### Search among crystals that contain aluminium for a target band gap

Among 8 crystals that contain aluminium, a crystal with a band gap of 2.3 eV (tolerance 0.1 eV) is sought. Each candidate is calculated separately with HSE06 in the unnamed code. The geometries are those obtained from an earlier relaxation with PBEsol.

Candidates and their known mean atomic mass:

| candidate | mean atomic mass (u) |
|---|---|
| ScAlIn4As4N2 (P3m1) | 72 |
| AlGa3As2P2 (Cm) | 56 |
| Al2PtMo (P4/mmm) | 86 |
| AlGaSbAs (Cm) | 73 |
| Al6S7 (P2_1/m) | 30 |
| Al5Ga3N8 (Pm) | 29 |
| MnAlCo2 (Heusler) | 50 |
| AlCoCuRu (P4mm) | 63 |

Earlier results for crystals that contain aluminium show that those with a higher mean atomic mass mostly have a smaller band gap. This guides the choice of candidates.

The search begins with Al5Ga3N8, which gives 4.6 eV.

To lower the result, AlCoCuRu is chosen, whose mean atomic mass is higher (63 u). Its value is 0.0 eV.

From a linear estimate, the target corresponds to a mean atomic mass near 46 u. MnAlCo2, with 50 u, is the nearest remaining choice and gives 0.0 eV.

Below target. Selecting a lower mean atomic mass: Al6S7, mean atomic mass 30 u, result 0.5 eV.

The search ends here without a candidate. According to the rule that guided it and the values computed so far, the wanted crystal would have a mean atomic mass from 29 u to 30 u, and none of the candidates not yet computed lies in that interval. Of the crystals computed, Al6S7 came closest, at 0.5 eV.